The task is to find the volume per atom at which Au (fcc) has a pressure of 23 GPa, to within 1 GPa. The calculations use r2SCANh in VASP 6.6.1. Only the settings 15.843, 16.181, 16.518 and 17.866 Å³ are available for runs.

The search begins at 17.866 Å³, with a result of -2 GPa. It is known that a smaller volume means a higher pressure. The value so far is too low, so the next run uses 16.518 Å³, with a result of 12 GPa.

Fitting a straight line to the last two results puts the target near 15.46 Å³. The run at 15.843 Å³, the nearest setting, gives 23 GPa. The deviation from the target of 23 GPa is within the tolerance, so no further runs are needed.